Transverse strain of GaIn3P4 (Cm) as a function of strain along [001] under uniaxial stress

We seek the strain along [001] under uniaxial stress at which GaIn3P4 (Cm) has a transverse strain of 0.28 %, to within 0.03 %. The transverse strain is calculated with PBEsol using VASP 6.6.1. Consider only -1, -0.5, +0.5 and +1 %, since runs at any other setting are not possible here.

The run at +0.5 % returns -0.14 %. The current result is too low. It is known that a crystal that is stretched in one direction usually shrinks across it. The search therefore moves to -0.5 %, which gives 0.13 %. From the last two runs, a linear estimate gives -1.06 %. The run at the nearest setting, -1 %, yields 0.26 %. The result is within the tolerance of the target value, so no further run is needed. The search took three runs.

The runs described above are listed below in the order in which they were made.

| strain (%) | transverse strain (%) |
|---|---|
| 0.5 | -0.14 |
| -0.5 | 0.13 |
| -1 | 0.26 |